**Candidates for a given mean nearest-neighbour distance among crystals that contain lanthanum**

The question addressed is which of 14 crystals that contain lanthanum has a mean nearest-neighbour distance of 2.3179 Å, within 0.0500 Å. The mean nearest-neighbour distance is calculated one candidate at a time with MACE-MPA-0 in MACE.

The following table gives the mean atomic mass, already known, for each candidate.

| candidate | mean atomic mass (u) |
|---|---|
| La3Al2FeO9 (P4/mmm) | 44.70 |
| LaYTi2O6 (P4/mmm) | 41.95 |
| La2TiFeO6 (Amm2) | 47.75 |
| LaIn3 (Cu3Au type) | 120.84 |
| La2AsN (P4/mmm) | 91.69 |
| La5Pb3 (P6_3/mcm) | 164.52 |
| LaAu2Ge2 (I4/mmm) | 135.62 |
| LaSn2 (Cmmm) | 125.44 |
| La3Hg (I4/mmm) | 154.33 |
| LaIn2 (Imma) | 122.85 |
| RbLaSeO (Pmm2) | 79.84 |
| La4Zn8AsP3C4 (I4mm) | 64.73 |
| CaLaScO4 (I4mm) | 41.13 |
| La4Zn8As3PC4 (I4mm) | 69.12 |

Among crystals that contain lanthanum, a higher mean atomic mass has mostly been found together with a larger mean nearest-neighbour distance in earlier results. The choice of the next candidate is guided by this.

A first calculation was made for La5Pb3, giving 3.3310 Å. That is too high, so the next candidate should have a lower mean atomic mass: RbLaSeO, with a mean atomic mass of 79.84 u. It gives 2.6253 Å. From a straight line through the last two points, the target is expected at a mean atomic mass of about 42.95 u. The run was made for LaYTi2O6, whose mean atomic mass of 41.95 u is closest, giving 2.1242 Å. According to a straight line through the last two results, a mean atomic mass of about 56.60 u is needed. The nearest remaining candidate, La4Zn8AsP3C4 (64.73 u), gave 2.3140 Å. With this result, the crystal sought is identified, and the search is stopped.